Calculations with PBE in ABINIT are used to find out at which pressure the volume per atom of TaC (rock salt) equals 10.95 Å³, to within 0.01 Å³. Runs are available only at the following settings: 0, 2, 4, 6 and 8 GPa.

A first run is made at 0 GPa. It gives 11.21 Å³. So far the value is too high. It is known that pressure lowers the volume per atom, and this points to 4 GPa as the next setting. The run there returns 11.08 Å³. From the last two runs, a linear estimate puts the target at about 8.0 GPa. The run is made at 8 GPa, the nearest available setting, and gives 10.95 Å³. This result is within the tolerance, so the search ends here.